Using strain along [0001] under uniaxial stress to steer GaN (wurtzite) toward a chosen transverse strain

The aim is to find the strain along [0001] under uniaxial stress at which GaN (wurtzite) has a transverse strain of 0.165 %, to within 0.030 %. The runs use PBEsol in VASP. We can only run the calculations at -1.6, -0.8, +0.8 and +1.6 %.

First setting: -1.6 %. Result: 0.326 %. The value so far is too high. Since a crystal that is stretched in one direction usually shrinks across it, we move to +0.8 %, which gives -0.150 %. Following a straight line through the two latest results, the target should lie near -0.79 %. The run at -0.8 %, the nearest setting, gives 0.159 %. This is within the tolerance, so the search ends here.